## Finding a crystal with a chosen minimum direct gap among crystals that contain gallium

The question is which of 9 crystals that contain gallium has a minimum direct gap of 0.5 eV, within 0.1 eV. The minimum direct gap is calculated for one candidate at a time with mBJ in VASP. These calculations start from structures relaxed with PBE. The table gives the known mean atomic mass for every candidate.

| candidate | mean atomic mass (u) |
|---|---|
| NbGaSn2O6 (P4/mmm) | 49.60 |
| Ga2AsP (P-4m2) | 61.34 |
| GaInCu2O4 (P-3m1) | 46.95 |
| Y2Sc3Ga2N7 (Imm2) | 39.30 |
| GaInCu2Se4 (I-4) | 78.44 |
| AlGaCu2S4 (I-4) | 44.00 |
| GaIn3As4 (P-43m) | 89.23 |
| Ga6P5N (C222) | 48.93 |
| GaIn3P4 (Pm) | 67.26 |

Earlier results for crystals that contain gallium show a trend. Those with a higher mean atomic mass mostly have a smaller minimum direct gap. This guides the choice of candidate. Candidate one is GaInCu2O4. The calculated value is 1.7 eV. The target is lower. Hence GaIn3As4 is tried, whose mean atomic mass is higher at 89.23 u. Its value is 0.5 eV. This is the crystal sought. The search stops after two runs.